The search looks among 13 point defects in crystals that contain arsenic for one with a change in volume per atom of -11.956 %, within 0.100 %. Each candidate is calculated in turn with GFN1-xTB in tblite.

The distance to the site's neighbours of every candidate is known from earlier calculations. It is listed in the following table.

\begin{tabular}{lrrr}
\hline
candidate & crystal structure & defect & mean distance to neighbours (Å) \\
\hline
Ga4As3P & R3m & Ge-doped, −0.5\% biaxial strain in the (0001) plane, cell of 32 atoms & 2.54 \\
AlAs & zinc blende & Cl-doped, cell of 54 atoms & 2.50 \\
Al5In2As4P3 & R3m & Te-doped, cell of 42 atoms & 2.64 \\
Al3Ga3SbAs3P2 & P31m & Si-doped, cell of 36 atoms & 2.38 \\
AlIn5AsP5 & P3m1 & Ga-doped, cell of 48 atoms & 2.48 \\
Al2Ga4As5N & Pm & Sn-doped, cell of 24 atoms & 2.59 \\
In4AsP3 & Amm2 & Sn-doped, cell of 32 atoms & 2.77 \\
Al3GaAs3P & R3m & In-doped, cell of 32 atoms & 2.61 \\
Al2AsP & Cm & 8.33\% Cd & 2.77 \\
GaAs & wurtzite & 25\% C & 2.22 \\
Al5GaSbAs3P2 & Cm & 10\% Zn & 2.65 \\
Al6As5P & Cm & Ga-doped, cell of 36 atoms & 2.48 \\
Ga5As2P3 & R3m & Pb-doped, cell of 30 atoms & 2.77 \\
\hline
\end{tabular}

The search was guided by earlier results for point defects in crystals that contain arsenic. In these, the change in volume per atom is mostly larger where the distance to the site's neighbours is larger. The first candidate is Sn-doped In4AsP3. Its change in volume per atom is 1.678 %. The value is too high. The search moves to a smaller distance to the site's neighbours. GaAs with 25% C, with 2.22 Å, gives -11.981 %. The crystal meets the condition. The search took two runs.